**The density of states near the Fermi level of crystals that contain tantalum: finding a suitable crystal**

Among 10 crystals that contain tantalum, we seek one whose density of states near the Fermi level is 0.504 states/eV per atom, to within 0.007 states/eV per atom. Each candidate is calculated in turn with r2SCAN+SOC, using the unnamed code. The structures on which these results rest had been relaxed with r2SCAN beforehand.

The table below gives the mean atomic mass of every candidate, which is known beforehand.

| candidate | structure | mean atomic mass (u) |
|---|---|---|
| TaWMoC2 | R3m | 96.95 |
| Ta2SiC | Pmmn | 100.50 |
| TiTaNb2N4 | P4mm | 58.83 |
| TiTaGe | I4/mmm | 100.48 |
| TaSi3C4 | Cm | 39.16 |
| TiTaCu2 | P-6m2 | 88.98 |
| TaNbC2 | R-3m | 74.47 |
| TaPt2Mo | Pmm2 | 166.77 |
| Ta2Nb3N5 | C2/m | 71.07 |
| TaNbC2 | P-6m2 | 74.47 |

Earlier results for crystals that contain tantalum show that those with a higher mean atomic mass mostly have a higher density of states near the Fermi level as well. This guides the choice of the next candidate. The first calculation, for TiTaNb2N4, yields a density of states near the Fermi level of 0.432 states/eV per atom. This is too low, so a crystal with a higher mean atomic mass is taken next: Ta2Nb3N5, with a mean atomic mass of 71.07 u. It gives 0.338 states/eV per atom. The rule of thumb fails for Ta2Nb3N5, whose result lies further from the target. Other factors besides the mean atomic mass must play a part. We continue the search. Since the value is too low, the next candidate should have a higher mean atomic mass. We choose TiTaGe (100.48 u), which gives 0.506 states/eV per atom. The result matches the target of 0.504 states/eV per atom within the tolerance, so this is the crystal we were looking for.